Which of these 14 crystals with the zinc-blende structure has a band gap of 1.2 eV, within 0.2 eV? We find out by calculating one candidate after another with LDA in the unnamed code. Each candidate with its mean atomic mass, which we already have:

```
candidate  mean atomic mass (u)
KCl                       37.27
InSb                     118.29
CuI                       95.22
InAs                      94.87
ZnTe                      96.49
HgSe                     139.78
TlBr                     142.14
CuS                       47.80
InP                       72.90
KF                        29.05
HgS                      116.33
LiF                       12.97
BaO                       76.66
HgTe                     164.09
```

Earlier results for crystals with the zinc-blende structure show that those with a higher mean atomic mass mostly have a smaller band gap. That guides the choice here.

Starting with BaO, we get a band gap of 2.2 eV. Too high. So next a crystal with a higher mean atomic mass: CuI, whose mean atomic mass is 95.22 u. It gives 1.2 eV. That settles it. This crystal is the one looked for.